**Mean nearest-neighbour distance of V5SiB2 (I4/mcm) and the biaxial strain in the (100) plane required for a given value**

At what biaxial strain in the (100) plane does the mean nearest-neighbour distance of V5SiB2 (I4/mcm) reach 2.1551 Å, within 0.0010 Å? Calculations with PBEsol in Quantum ESPRESSO 7.5 are used to answer this. Calculations are available at the following settings only: -1.6, -0.8, 0, +0.8 and +1.6 %.

The first calculation, at -1.6 %, yields 2.1439 Å. The last value was too low, and stretching a crystal usually moves its atoms apart. Accordingly, 0 % is tried next and yields 2.1669 Å.

A straight line through the last two runs reaches the target at about -0.82 %. The nearest available setting, -0.8 %, gives 2.1555 Å. This falls within the tolerance of the target, so the search ends.